This entry records the search for the strain along [110] under uniaxial stress at which the transverse strain of ScAlGaN3 (I4mm) reaches 0.9 %, within 0.1 %. Each run is a PBE calculation performed in VASP. Calculations are available only at the following settings: -3, -1.5, +1.5 and +3 %.

Starting at +3 %, the value obtained is -0.8 %. So far the result is too low. It is known that a crystal that is stretched in one direction usually shrinks across it. The search therefore moves to +1.5 %, which yields -0.4 %. Linear estimation from the two latest results suggests a setting of about -3.4 %. The nearest one available, -3 %, returns 0.9 %. This is close enough to the target of 0.9 % to satisfy the tolerance. The search therefore ends, having required three runs.

The table that follows gathers all of the runs described above, in their original order.

| strain (%) | transverse strain (%) |
|---|---|
| 3 | -0.8 |
| 1.5 | -0.4 |
| -3 | 0.9 |